Question: which of 10 crystals of three elements has an elastic constant C33 of 265 GPa, within 8 GPa? The elastic constant C33 is calculated with PET-OMat-S in UPET, one candidate at a time.

The volume per atom of each candidate, known from earlier calculations, is listed below.

```
candidate,volume per atom (Å³)
VMn5Co4 (P4/mmm),11.8
AlIn7P8 (P-42m),25.6
Zn2AlPt3 (P4/mmm),14.6
Al2Ni5Pd (I4/mmm),11.9
GaNi5Hg4 (P4/m),15.1
Cd4HgTe5 (I-4),36.5
AlGa2Fe9 (I4/mmm),11.8
NbSiC2 (R3m),12.5
Ba2CuS3 (P-6),35.6
Al3Ga2Ni5 (P4/mmm),12.1
```

The selection uses a trend seen in earlier results for crystals of three elements: a larger volume per atom mostly comes with a lower elastic constant C33.

Run 1: GaNi5Hg4, elastic constant C33 148 GPa.

Below target, so the next choice is VMn5Co4, with a smaller volume per atom of 11.8 Å³. It yields 268 GPa.

With a deviation from 265 GPa inside the tolerance, this crystal is the one sought.